# Searching crystals of space group P3m1 for a given maximum zone-centre phonon frequency without LO shift

We want to find, among 10 crystals of space group P3m1, one with a maximum zone-centre phonon frequency without LO shift of 285.34 cm⁻¹ (within 20.00 cm⁻¹). Each candidate is calculated in turn using RPBE in SIESTA.

From earlier calculations, the bulk modulus of each candidate is already known:

```
candidate	bulk modulus (GPa)
AlGaInP3	66.90
MgGeN2	110.01
In2AsP	48.74
CdGeN2	97.11
MgSnN2	99.91
CdHgSeS	41.38
Al3SbAs2	56.36
Al2PN	103.26
B2PN	203.87
MgCd3Se2S2	47.04
```

Among crystals of space group P3m1, the earlier results show a trend: a higher bulk modulus mostly comes with a higher maximum zone-centre phonon frequency without LO shift. This tells us where to look.

The first candidate, MgGeN2, gives 761.90 cm⁻¹. Since the result is too high, I moved to a crystal with a lower bulk modulus, namely MgCd3Se2S2 (47.04 GPa), which gives 297.61 cm⁻¹. That is within tolerance, so this crystal is the answer to the search.